Calculations with SevenNet-0 in SevenNet 0.13.0 are made for one candidate at a time to find which of 15 crystals of space group P3m1 has an elastic constant C11 of 453.59 GPa to within 10.00 GPa. The candidates and their volumes per atom, as obtained in earlier calculations, are listed here.

```
candidate,volume per atom (Å³)
MgNiCu,13.707
Al2GaBSb4,26.760
Cd2TeSe,33.136
TiMoC,12.834
TiVMoN3,9.567
TaWMoAs3,16.849
AlB3P2N2,9.942
Ni2RhMo,13.183
Hg3TeSeS,31.541
HfSi3C4,11.685
InAg2Au,19.687
YScN2,15.628
TiNb2Co8W,12.471
Si3SnC2,15.576
Al2GaP3,20.860
```

The choice of candidates follows a trend seen earlier for crystals of space group P3m1. Where the volume per atom is larger, the elastic constant C11 is mostly lower. Run 1: TaWMoAs3, 198.55 GPa. Since the result is below target, TiVMoN3 is chosen for its smaller volume per atom of 9.567 Å³. It gives 454.07 GPa. That matches the target of 453.59 GPa, so this crystal is the one sought. The search is complete after two runs.